I am looking for a crystal among 12 crystals of space group R-3 that contain fluorine whose lattice parameter a is 7.4182 Å, within 0.0300 Å. Each candidate is calculated in turn with PET-OMAD-S in UPET. The candidates and their known mean atomic masses are:

<table>
<tr><th>candidate</th><th>mean atomic mass (u)</th></tr>
<tr><td>ScInF6</td><td>34.22</td></tr>
<tr><td>BaSnF6</td><td>46.25</td></tr>
<tr><td>LiPF6</td><td>18.99</td></tr>
<tr><td>CdPdF6</td><td>41.60</td></tr>
<tr><td>MgPdF6</td><td>30.59</td></tr>
<tr><td>ZnPdF6</td><td>35.72</td></tr>
<tr><td>CdSnF6</td><td>43.14</td></tr>
<tr><td>LiTaF6</td><td>37.73</td></tr>
<tr><td>LiAuF6</td><td>39.74</td></tr>
<tr><td>AlGaF6</td><td>26.34</td></tr>
<tr><td>AlInF6</td><td>31.97</td></tr>
<tr><td>LiAsF6</td><td>24.48</td></tr>
</table>

For crystals of space group R-3 that contain fluorine, those whose mean atomic mass is higher have mostly had a lattice parameter a that is larger as well, according to earlier results. That guides which candidate comes next.

I start with ZnPdF6, which gives 5.0005 Å.

The value falls short, so I move to BaSnF6, where the mean atomic mass is higher (46.25 u). It gives 7.4194 Å.

So this is the crystal that fits the target of 7.4182 Å. The search ends after two runs.